Selecting one of the nitrogen interstitials by its defect formation energy

We want a crystal among 15 nitrogen interstitials whose defect formation energy is 0.429 eV to within 0.100 eV. Each candidate is calculated separately with PET-OMat-S in UPET. From earlier calculations, the candidates have the following maximum shifts of a host atom:

| candidate | crystal structure | defect | max. shift of a host atom (Å) |
|---|---|---|---|
| ZrTiSi2 | Pmn2_1 | N interstitial, cell of 33 atoms | 0.15 |
| CuAu7 | Fm-3m | N interstitial, cell of 33 atoms | 0.28 |
| Y2Sc3InN6 | Cm | N interstitial, cell of 25 atoms | 0.61 |
| IrSi2 | fluorite | N interstitial, cell of 49 atoms | 0.60 |
| SrAuSi3 | I4mm | N interstitial, +0.75% biaxial strain in the (001) plane, cell of 26 atoms | 0.42 |
| Cu2As | P4/nmm | N interstitial, cell of 25 atoms | 0.41 |
| Ga2InN3 | P3m1 | N interstitial, cell of 25 atoms | 0.77 |
| NbC | I4/mmm | N interstitial, +1.6% biaxial strain in the (001) plane, cell of 33 atoms | 0.29 |
| RuSb2 | Pnnm | N interstitial, +0.8% biaxial strain in the (001) plane, cell of 25 atoms | 0.49 |
| TiCrMo2B4 | Amm2 | N interstitial, cell of 25 atoms | 0.50 |
| AlN | wurtzite | N interstitial, cell of 49 atoms | 0.68 |
| AlGaIn6N8 | P3m1 | N interstitial, cell of 33 atoms | 0.56 |
| ZrSi2 | Fddd | N interstitial, cell of 37 atoms | 0.27 |
| ZrHf2CN2 | P3m1 | N interstitial, cell of 25 atoms | 0.17 |
| Ni | R-3m | N interstitial, +1.6% biaxial strain in the (111) plane, cell of 28 atoms | 0.07 |

Earlier calculations on nitrogen interstitials show maximum shifts of a host atom and defect formation energies rising mostly together: a larger maximum shift of a host atom tends to come with a higher defect formation energy. The search relies on this.

We begin with the N interstitial in NbC. Its defect formation energy comes out as 3.496 eV. To bring the value down, the next choice has a smaller maximum shift of a host atom: the N interstitial in Ni, with 0.07 Å, giving 0.364 eV. That matches the target of 0.429 eV, and the search among the crystals stops here.